# Finding a wanted electron affinity among films that contain sulfur

This section looks for an electron affinity of 1.81 eV among 8 films that contain sulfur, with a tolerance of 0.05 eV. Calculations use HSEsol in VASP and are done one by one. All structures had first been relaxed using LDA. Earlier calculations provide the band gap for all candidates. They are listed here.

```
candidate       crystal structure                    film  band gap (eV)
FeS2(001)                       –   8 Å, S at the surface           2.24
Fe3Se2S4(001)                   –  8 Å, Se at the surface           1.87
Fe3Te2S4(001)                   –  8 Å, Te at the surface           1.34
NaNbSeS(11-20)              P-6m2                   8.5 Å           0.47
SrS(001)                rock salt                   8.9 Å           3.35
SnS2(110)                   I-42d                   9.5 Å           2.33
CdHgSeS(11-20)                R3m                   4.2 Å           2.45
MgSnSeS(11-20)                R3m                   3.9 Å           2.99
```

For films that contain sulfur, a larger band gap mostly goes with a smaller electron affinity. The choice of candidate follows this.

First candidate: NaNbSeS(11-20). Result: 3.58 eV. Too high. Next is SnS2(110), whose band gap is larger at 2.33 eV. The result is 4.63 eV. This goes against the rule of thumb: SnS2(110) moved the value away from the target. So the band gap alone does not decide it. We continue. To bring the value down, a crystal with a larger band gap is chosen. This is SrS(001) (3.35 eV), which gives 1.83 eV. That is within the tolerance, so this crystal is the one sought. The search took three runs.